At what strain along [111] under uniaxial stress does the Poisson's ratio of BeTe (zinc blende) come to 0.216, to within 0.001? I looked for it with PBEsol, run in Quantum ESPRESSO. Any run would have to use one of -2, -1, 0, +1 and +2 %.

At 0 %, the first result is 0.224. That lies above the target. A second run at -2 % was needed to find the direction. It gives 0.232. A straight line through the last two runs reaches the target at about +2.0 %. The nearest available setting is +2 %, which gives 0.215. That is within the tolerance, so the search stops here.

Here are all the runs, in the order I made them.

| strain (%) | Poisson's ratio |
|---|---|
| 0 | 0.224 |
| -2 | 0.232 |
| 2 | 0.215 |